This memo records a search among 11 crystals that contain silicon for a density of 2.98 g/cm³ within 0.05 g/cm³, calculating one candidate at a time with Tersoff in LAMMPS. Each candidate's mean atomic mass is available in advance, as listed:

| candidate | structure | mean atomic mass (u) |
|---|---|---|
| SiGe15 | P3m1 | 70 |
| Si5Ge | P2/m | 36 |
| Si7Ge3 | Imm2 | 41 |
| Si3Ge2 | R3m | 46 |
| Si3Ge5 | Pmm2 | 56 |
| SiC | I-4m2 | 20 |
| Si3C2 | Cm | 22 |
| SiGe | Iba2 | 50 |
| Si3Ge | Fmm2 | 39 |
| Si2Ge | C2/c | 43 |
| SiGe | zinc blende | 50 |

Earlier results for crystals that contain silicon show that a higher mean atomic mass mostly goes with a higher density. This guides the choice among crystals that contain silicon.

The search starts with SiGe (Iba2), which gives 4.27 g/cm³. The result is above the target, so the next candidate has a lower mean atomic mass: Si3C2, at 22 u. It gives 3.01 g/cm³. This crystal is the one sought. The search is complete.